# Screening crystals that contain niobium by formation energy

Among 13 crystals that contain niobium, the aim is one with a formation energy of -0.3151 eV/atom, within 0.0700 eV/atom. Candidates are calculated one after another with PBEsol in the unnamed code.

The mean atomic mass of each candidate is already known and is listed below.

| candidate | structure | mean atomic mass (u) |
|---|---|---|
| Nb3AgPtW3 | Pmmm | 142 |
| NbAlPtRu | P4mm | 104 |
| NbVO4 | I-4m2 | 35 |
| ZrHfNb2N4 | P-6m2 | 64 |
| NbMnInCo | F-43m | 80 |
| ZrNb2C | P6_3/mmc | 72 |
| Nb2GeC | P6_3/mmc | 68 |
| NbMo3 | Cmmm | 95 |
| NbRu4Mo | C2/m | 99 |
| NbW5 | Cmmm | 169 |
| Nb2MoCN2 | I4/mmm | 54 |
| HfNb2CN2 | P-3m1 | 67 |
| NbAsS4 | I-4 | 49 |

Among crystals that contain niobium, a higher mean atomic mass has mostly gone with a higher formation energy in earlier results. That guided the choice here.

The search begins with NbMo3, whose formation energy is -0.0598 eV/atom. The value is too high, so a lower mean atomic mass is needed. NbMnInCo, at 80 u, gives 0.0031 eV/atom. Contrary to expectation from mean atomic mass, the result for NbMnInCo lies further from the target. The search continues with another candidate. Since the value is too high, the next choice is ZrHfNb2N4, whose mean atomic mass is lower at 64 u. The result is -1.5641 eV/atom. The linear estimate from the last two results is a mean atomic mass of about 77 u. The closest remaining candidate is ZrNb2C, at 72 u, giving -0.3295 eV/atom. So this crystal is the one that was wanted, and no further candidates need to be checked.